At which biaxial strain in the (100) plane does the strain normal to the plane of Co2PdPtO4 (C2/m) reach 0.76 %, within 0.20 %? Calculations with PBEsol in VASP 6.6.1 are used to find out. Results can be obtained at -3, -1.5, +1.5 and +3 %, but not at intermediate settings.

The search begins at +1.5 %, which gives −0.80 %.

The current result is too low, and a crystal that is stretched in a plane usually gets thinner across it. This points to −1.5 % as the next setting. The run there gives 0.84 %.

This meets the tolerance. The search is complete.